### Screening crystals that contain rubidium for a wanted effective electron mass

Among 8 crystals that contain rubidium, we search for one with an effective electron mass of 0.470 mₑ within 0.010 mₑ, calculating each candidate separately with rSCAN in VASP. The band gap of each candidate is known from earlier calculations and is listed in the table below.

| candidate | structure | band gap (eV) |
|---|---|---|
| Rb2PdC2 | P-3m1 | 1.7 |
| Rb2NbBiO6 | Fm-3m | 0.4 |
| RbTaN2 | R-3m | 1.3 |
| Rb2InAgF6 | Fm-3m | 2.2 |
| RbO | Immm | 2.3 |
| Rb2NaInF6 | Fm-3m | 6.4 |
| Rb2NbSbO6 | Fm-3m | 2.5 |
| RbSr2AsI2 | P-6m2 | 1.1 |

For crystals that contain rubidium, earlier results show that a larger band gap mostly goes with a larger effective electron mass, and the choice of candidates followed this trend.

The first candidate is Rb2PdC2, and its effective electron mass comes out as 0.448 mₑ.

The result is below the target, so we choose a crystal with a larger band gap, namely RbO (2.3 eV). It gives 0.671 mₑ.

A straight line through the last two results puts the target at a band gap of about 1.8 eV. Of the remaining candidates, Rb2InAgF6 comes nearest (2.2 eV), and it gives 0.468 mₑ.

This is within the tolerance, and the search ended after three runs with this crystal.